# Determination of the biaxial strain in the (0001) plane that yields a prescribed strain normal to the plane in SiGe2Sn (P3m1)

The biaxial strain in the (0001) plane at which the strain normal to the plane of SiGe2Sn (P3m1) reaches −0.68 %, within 0.10 %, is sought here by calculations with GFN1-xTB in tblite 0.8.0. The settings considered here are restricted to -2, -1, +1 and +2 %.

Starting at +2 %, the calculation gives −1.17 %. It is known that a crystal that is stretched in a plane usually gets thinner across it. With the current value too low, the calculation was therefore repeated at +1 %, which yielded −0.63 %. This lies within the tolerance, and the search was concluded after two runs.